### The density of TaNb2N3 (R32) as a function of biaxial strain in the (0001) plane

At which biaxial strain in the (0001) plane does the density of TaNb2N3 (R32) come to 10.603 g/cm³, within 0.030 g/cm³? We answer this with PBEsol calculations in VASP. Calculations are available only at -3, -2, -1 and 0 %.

The first run, at -1 %, gives 10.798 g/cm³. It is known that stretching a crystal usually lowers its density. As the result was too high, the search moved to 0 % and obtained 10.623 g/cm³. This value falls within the tolerance, and no further runs are needed.